At which biaxial strain in the (10-10) plane does Zn5Te3Se2 (R3m) have a density of 5.63 g/cm³? A deviation of up to 0.01 g/cm³ is accepted. The search uses SevenNet-0+D3(BJ) calculations run in SevenNet 0.13.0. The set of accessible settings is limited to -2, -1, 0, +1 and +2 %.

Run 1: 0 %. Result: 5.56 g/cm³. Status: the value is too low. Known relation: stretching a crystal usually lowers its density. Next setting: -1 %. Result: 5.61 g/cm³. The last change helped but fell short. The next setting, -2 %, lies further in the same direction. It gives 5.66 g/cm³. The search ends without a match. The target, 5.63 g/cm³, falls between the results for -2 % and -1 %. These two settings are adjacent. Neither lies within the tolerance. The best result is 5.61 g/cm³, obtained with -1 %. Interpolating linearly gives about -1.4 %.

Every run described above appears in the next table. The order matches the order of the calculations.

| strain (%) | density (g/cm³) |
|---|---|
| 0 | 5.56 |
| -1 | 5.61 |
| -2 | 5.66 |